At what thickness of a hydrogen-capped film with (110) faces does the ionisation energy of SiC (zinc blende) reach 5.672 eV, within 0.004 eV? Calculations with HSE06@PBE in GPAW are used to answer this. The geometries were taken from an earlier relaxation with PBEsol. The available settings are limited to 6.2, 9.3, 12.3 and 15.4 Å.

The first run, at 6.2 Å, gives 5.785 eV. With the extreme setting already giving too high a value, only settings in one direction are left to test. Next is 9.3 Å, with a result of 5.710 eV. The value moved toward the target without reaching it. A run further on, at 12.3 Å, gives 5.685 eV. The change was in the right direction, though too small, so 15.4 Å is tried next, with 5.674 eV. With this result inside the tolerance, the search is complete after four runs.